Progress on adjusting biaxial strain in the (0001) plane to bring the elastic constant C33 of GaBP2 (R3m) to a target value

For GaBP2 (R3m), the task is to tune the biaxial strain in the (0001) plane until the elastic constant C33 is 252.3 GPa, within 2.0 GPa. Each setting is calculated with PBE+D3(BJ) in Quantum ESPRESSO. The setup allows runs at 0, +1, +2 and +3 % only, and nothing in between.

The search begins at 0 %, with a result of 284.4 GPa.

The first run already used the setting at the end of the range, and its value came out too high. Only settings on one side remain, so the next run used +1 %, which gave 273.6 GPa.

The last two runs define a straight line that crosses the target at about +3.0 %. At +3 %, the closest setting we can use, the result is 253.6 GPa.

The value is within the tolerance, and we stopped the search at this point, after three runs in total.